# Bulk modulus across crystals that contain tellurium and choice of a crystal with the wanted value

Among 10 crystals that contain tellurium, one with a bulk modulus of 47 GPa to within 1 GPa was sought. Candidates were calculated one at a time with PET-MAD-S 1.6 in UPET 0.3.1. For reference, the table below lists the mean nearest-neighbour distance of all candidates, taken from earlier calculations.

| candidate | structure | mean nearest-neighbour distance (Å) |
|---|---|---|
| Mg2Cd4Te5Se | Pmm2 | 2.777 |
| ZnSn3Te4 | Pm-3m | 3.116 |
| Cd5PbTeSe5 | Cm | 2.686 |
| Hg4TeSeS2 | P3m1 | 2.618 |
| Ir3Te2Se4 | Cm | 2.519 |
| Ta4InTe4Se4 | F-43m | 2.605 |
| Cd6TeSeS4 | P3m1 | 2.573 |
| Cd2Sn2Te3Se | C2/m | 2.999 |
| PtReTe2S2 | Imm2 | 2.468 |
| SnPb3Te2Se2 | I4/mmm | 3.157 |

In earlier results for crystals that contain tellurium, a larger mean nearest-neighbour distance usually came with a lower bulk modulus. Candidates were selected with this in mind.

For Cd2Sn2Te3Se, the first candidate, the result is 45 GPa. Below target. Next is Mg2Cd4Te5Se, chosen for its smaller mean nearest-neighbour distance (2.777 Å), with the result 38 GPa. With Mg2Cd4Te5Se, the result departs from the target instead of approaching it, so the mean nearest-neighbour distance cannot be the only factor. Since the value is below the target, the next choice is Hg4TeSeS2, whose mean nearest-neighbour distance is smaller at 2.618 Å. The result is 47 GPa. Because this result lies within the tolerance, this crystal is the one sought, identified after three runs.